### Finding the biaxial strain in the (001) plane that gives CaCeCuO4 (Aem2) a desired volume per atom

This section seeks the biaxial strain in the (001) plane at which CaCeCuO4 (Aem2) attains a volume per atom of 11.99 Å³, to within 0.01 Å³, using LDA as implemented in GPAW. Calculations are available only at -1, -0.5, 0, +0.5 and +1 %, so the answer can be given only in terms of these settings.

Starting at 0 %, the first run returns 11.93 Å³.

The value obtained so far is too low, and since stretching a crystal usually gives it more volume, the next run was placed at +0.5 %, which gave 11.99 Å³.

This falls within the tolerance around the target of 11.99 Å³, so the search closes after two runs.